Among 15 crystals that contain aluminium, I looked for one with a transverse speed of sound of 2.73 km/s to within 0.10 km/s. The calculations were done with PBEsol in the unnamed code, one candidate at a time.

The mean atomic mass of each candidate is already known and is listed below.

```
candidate   structure  mean atomic mass (u)
MnAlFeNi        F-43m                  49.1
BaMgAl3         I-4m2                  48.5
Al2NiCu        P4/mmm                  44.1
AlRu2Mo       Heusler                  81.3
Al2Ga4As5P       C222                  61.5
Al3Fe4         I4/mmm                  43.5
NaZn2AlTe4      I-42m                  86.4
ZnAl2Te4        P-42m                  90.0
Al2GeC       P6_3/mmc                  34.7
NbAlO4           P2_1                  30.6
TiNbAlMo        F-43m                  65.9
Al2GaAsP2          Cm                  43.4
AlCdBiTe          R3m                 119.0
Al2NiS4          C2/m                  34.4
AlIn             R-3m                  70.9
```

In earlier results for crystals that contain aluminium, the ones with a higher mean atomic mass were mostly the ones whose transverse speed of sound was lower, and that guided the order of the search.

The first candidate was NbAlO4, with a transverse speed of sound of 4.59 km/s.

The value is too high, so the next choice was AlIn, whose mean atomic mass is higher at 70.9 u. It came out at 1.07 km/s.

A linear estimate from the last two results points to a mean atomic mass of about 51.9 u. I took MnAlFeNi, the nearest of those left with 49.1 u, and got 3.80 km/s.

The linear estimate from the last two results is a mean atomic mass of about 57.6 u. The remaining candidate nearest to that is Al2Ga4As5P, at 61.5 u, and it gave 3.07 km/s.

Drawing a straight line through the last two results, the target should lie near a mean atomic mass of 67.3 u. The closest remaining candidate is TiNbAlMo (65.9 u), which gave 2.71 km/s.

Since that is close enough to 2.73 km/s, this crystal is the one the search was meant to find, and the search ends after five runs.